I want to know at which strain along [001] under uniaxial stress the volume per atom of ScAl2InN4 (P2/m) reaches 10.083 Å³, within 0.007 Å³. I answer this with SCAN calculations in VASP. The available runs cover 0, +0.8, +1.6 and +2.4 % and nothing in between.

My first calculation is at +1.6 %. It gives 10.180 Å³. At this point the value was too high, and it is known that stretching a crystal usually gives it more volume. Following that, I tried +0.8 %, which gave 10.132 Å³.

From a straight line through the last two runs I expect the target near -0.02 %, so I go to 0 %, the closest available. The result is 10.085 Å³. This result meets the target within the tolerance, and three runs were enough.